For TiOF (R-3m), the question is which biaxial strain in the (0001) plane yields an in-plane stress of -2.11 GPa within 0.20 GPa. Calculations with PBEsol, carried out in VASP, provide the answer. No settings other than -1, -0.5, +0.5 and +1 % were considered in the runs.

At +0.5 %, the initial run returns 1.17 GPa. The current value is too high, and the physics offers a clear guide here: more stretching needs more tensile stress. Following this, the search turns to -0.5 %, where the value is -1.11 GPa.

From a linear estimate based on the last two runs, the target should lie near -0.94 %. A run at the nearest available setting, -1 %, gives -2.25 GPa. The value falls within the tolerance, and the search stops here, having used three runs.